# Finding the biaxial strain in the (0001) plane that gives Si3Ge5C2 (R3m) a target density of states near the Fermi level

The goal is a density of states near the Fermi level of 0.152 states/eV per atom, within 0.004 states/eV per atom, for Si3Ge5C2 (R3m), and the setting we vary is the biaxial strain in the (0001) plane. All runs use PBEsol in Quantum ESPRESSO. The calculations can only be carried out at -3, -1.5, 0, +1.5 and +3 %, so the answer has to come from among these settings.

At +3 %, the first calculation yields 0.098 states/eV per atom. The first run used the setting at the very end of the range, and its result came out too low. That leaves only the settings on one side of it, so the next run used +1.5 %, which gave 0.117 states/eV per atom.

From a straight line through the previous two points, the target should lie at roughly −1.3 %. Running at the nearest setting, −1.5 %, gives 0.151 states/eV per atom. That is close enough to the target of 0.152 states/eV per atom, and no further runs are needed.